At what strain along [001] under uniaxial stress does Ba2GeO4 (I4/mmm) reach a minimum direct gap of 2.900 eV, within 0.009 eV? To find out, I run calculations with PBEsol in the unnamed code. For reference, the settings that can be run are -1, 0, +1 and +2 %. Values in between cannot be computed directly.

The run at +2 % comes out at 2.841 eV. The value from the first run, taken at an end of the range, was too low. The settings left to try all lie on the same side of it. Of these, +1 % is next, with a result of 2.901 eV. This lies within the tolerance of the target, so the search ends here.